The aim is to find, among 12 crystals of space group P3m1, one with a mean nearest-neighbour distance of 2.5656 Å, to within 0.0400 Å. Candidates are calculated one after another with rev-vdW-DF2, using VASP 6.6.1. The mean atomic mass of each candidate is already known and is listed below.

```
candidate   mean atomic mass (u)
CdSn3O4                    66.57
HgGeSb2Te5                128.30
HgPbSb2Te5                143.26
MgHfGe2O5                  47.56
TaWTeSe3                  121.55
W3MoSe6S2                  98.78
HgSnSb2Te5                133.42
W2Te3Se                   138.24
NbSn3SeS7                  62.70
InFeTeSe                   94.31
V2Ge2SnC                   62.98
TiAsI                      83.23
```

To choose among the candidates, we use what earlier results show for crystals of space group P3m1: a higher mean atomic mass mostly comes with a larger mean nearest-neighbour distance.

The search begins with V2Ge2SnC, whose mean nearest-neighbour distance is 2.2596 Å.

That is below the target, so the next candidate has a higher mean atomic mass: InFeTeSe, at 94.31 u. It gives 2.5787 Å.

That matches the target 2.5656 Å within the tolerance, and the search ends after two runs.